# Screening of crystals of three elements for mean nearest-neighbour distance

Which of 10 crystals of three elements has a mean nearest-neighbour distance of 2.4767 Å, within 0.0300 Å? To answer this, the mean nearest-neighbour distance is calculated for one candidate at a time with r2SCAN in VASP 6.6.1.

Each candidate's mean atomic mass, known beforehand, is given in the following table.

```
candidate  structure  mean atomic mass (u)
CaTi2O5         Cmcm                 26.98
TaWSi4          Cmmm                 79.52
In4CoPd       P4/mmm                104.11
Mg3CdCu8       P-4m2                 57.81
Ga5InP6         P3m1                 54.11
Ga2NiO4       I4/mmm                 37.45
TaNbP2            P1                 83.95
GaBP2            R3m                 35.62
Sn5Se4S         Immm                 94.15
SrCa2N2        P-3m1                 39.16
```

For crystals of three elements, earlier results indicate that the mean nearest-neighbour distance is mostly larger where the mean atomic mass is higher. This trend guides the choice. Calculation begins with Mg3CdCu8, which gives 2.5938 Å. Since the result exceeds the target, the next candidate is SrCa2N2, with a lower mean atomic mass of 39.16 u. Its result is 2.4874 Å. The result matches the target of 2.4767 Å within the tolerance, so this is the crystal that was looked for.